The density of ZnSiN2 (P-6m2) should come to 4.72 g/cm³, within 0.01 g/cm³. I searched for the pressure that does this, using LDA in CP2K. We can only run it at 0, 1.5, 3 and 6 GPa.

I started at 1.5 GPa. That gave 4.56 g/cm³. So far the value is too low. Since pressure raises the density, the next setting should be 6 GPa. It gives 4.72 g/cm³. This lies within the tolerance of the target. The search took two runs.